**Setting the biaxial strain in the (100) plane to get the target volume per atom for HfPtS4 (P2/m)**

My goal was a volume per atom of 20.10 Å³ for HfPtS4 (P2/m), within 0.04 Å³, by adjusting the biaxial strain in the (100) plane. I did the calculations in UPET 0.3.1 at the PET-MAD-S 1.6+D3(BJ) level. Any run I do has to be at one of -2, -1, 0, +1 and +2 %, as no other settings are possible.

Starting at 0 %, I got a value of 20.52 Å³. The last result was too high, and since stretching a crystal usually gives it more volume, -2 % was the sensible next setting. That run gave 20.09 Å³. So -2 % is the answer, with 20.09 Å³. I needed two runs to get there. Exactly 20.10 Å³ should be reached near -1.95 %, interpolating between the results.